The maximum gap near the Fermi level of 8 point defects in crystals that contain selenium is calculated one by one with r2SCAN in GPAW 26.7.0 until one comes within 0.06 eV of 0.26 eV.

For each candidate, the distance to the site's neighbours is already known from earlier calculations and is given below.

| candidate | crystal structure | defect | mean distance to neighbours (Å) |
|---|---|---|---|
| Na3CaYSe4 | P-43m | Lu-doped, cell of 36 atoms | 2.7229 |
| Zn4TeSe3 | P-43m | P-doped, cell of 32 atoms | 2.2930 |
| Cd4Te3Se | Amm2 | 25% Ga | 2.7347 |
| Pb2SeS | P4/nmm | 25% P | 2.9873 |
| ZrHf3Se8 | P-4m2 | 12.5% Cl | 2.7279 |
| Zn3Se2S | P3m1 | Cl-doped, cell of 24 atoms | 2.5816 |
| SnPbTeSe | R3m | 25% Cl | 3.1484 |
| WSeS | – | 8.33% Bi, sheet | 2.8696 |

Since earlier results for point defects in crystals that contain selenium show that those with a larger distance to the site's neighbours mostly have a smaller maximum gap near the Fermi level, the distance to the site's neighbours of each candidate offered a guide to where its maximum gap near the Fermi level would lie.

The search starts with Cd4Te3Se with 25% Ga, which gives a maximum gap near the Fermi level of 0.41 eV. The result lies above the target. The next candidate therefore has a larger distance to the site's neighbours: Pb2SeS with 25% P, at 2.9873 Å, which gives 0.24 eV. With this, the search has found the crystal it was looking for after two runs.